### MgAu (CsCl type): finding the pressure that gives the wanted Fermi velocity

Here we look for a pressure that brings the Fermi velocity of MgAu (CsCl type) to 14.049 ×10⁵ m/s. The tolerance is 0.010 ×10⁵ m/s. The runs use LAK in VASP. Keep the available settings in mind. They are 0, 4, 8 and 12 GPa, and nothing in between.

We start at 0 GPa. The result is 13.833 ×10⁵ m/s.

Since the first setting was at the end of the list and gave a value that is too low, the remaining settings all lie on one side. We take 4 GPa. The result is 13.922 ×10⁵ m/s.

Draw a straight line through the last two results. It hits the target near 9.7 GPa. We run at 8 GPa, the closest setting we have, and get 13.989 ×10⁵ m/s.

From the last two runs, a linear estimate puts the target at about 11.6 GPa. We take 12 GPa, the closest available. It gives 14.044 ×10⁵ m/s.

This is close enough to the target of 14.049 ×10⁵ m/s, and we stop after four runs.